The question is which of the 13 crystals of three elements reaches a mean nearest-neighbour distance of 2.983 Å within 0.050 Å. Each candidate gets its own calculation with rev-vdW-DF2 in VASP.

The candidates and their known mean atomic mass are as follows:

```
candidate          mean atomic mass (u)
Rb2PtI6 (Fm-3m)                  125.27
BaSnO2 (P4mm)                     72.01
SnPbO2 (Pmn2_1)                   89.48
ZrMo3S8 (Imm2)                    52.96
MgIn2H8 (P-3m1)                   23.82
GaH2N (P3m1)                      21.44
MoSn2Se6 (C2/m)                   89.69
GeSn2C (P3m1)                     80.52
SnPb3O4 (I4mm)                   100.54
TiSnS4 (C2/m)                     49.14
WMoSe4 (Pmmn)                     99.28
MgSnO2 (Pmm2)                     43.75
Sr2Bi2Se5 (P-3m1)                109.78
```

For crystals of three elements, earlier results link mean atomic mass and mean nearest-neighbour distance. A higher mean atomic mass usually comes with a larger mean nearest-neighbour distance. The next candidate is chosen on this basis.

The search starts with WMoSe4, whose mean nearest-neighbour distance is 2.542 Å. Since this falls short of the target, the search moves to a higher mean atomic mass. Sr2Bi2Se5 has 109.78 u and gives 3.000 Å. This crystal matches the target. The search ends after two runs.